Matching a wanted Debye temperature among crystals of four elements

The search covers 15 crystals of four elements, looking for one with a Debye temperature of 759.4 K, within 20.0 K. Each candidate is calculated separately with PBEsol in VASP 6.6.1.

Each candidate's volume per atom has been calculated before. The values are as follows.

```
candidate,volume per atom (Å³)
BaAgTeF (P4/nmm),23.812
YbYAl2O6 (P-3m1),11.431
In3SbAsP (P3m1),29.317
AlHgAsSe (R3m),25.467
KSr2AsI2 (P-6m2),37.014
Al2InB3N6 (P31m),8.886
Ga4Sb2AsP (P-42m),24.798
Mg4TiSnO8 (P2/m),10.654
Al4Sb2AsP (Pm),25.324
Al3NiIrRu (P4mm),12.784
SrMg2InSn (I4mm),27.268
Na2AlGaO4 (C2/m),9.923
BaSr5H3N3 (P31m),19.467
HfTiPC (P4/mmm),13.980
Mg4Ag4SbAs3 (P-43m),20.539
```

The search is guided by earlier results for crystals of four elements, in which a larger volume per atom usually came with a lower Debye temperature.

For Al3NiIrRu, the first candidate, the result is 506.7 K. The result is too low. Aiming higher, we pick a candidate with a smaller volume per atom, namely Al2InB3N6 with 8.886 Å³, and obtain 749.1 K. That is close enough to the target to end the search, after two runs, with this crystal.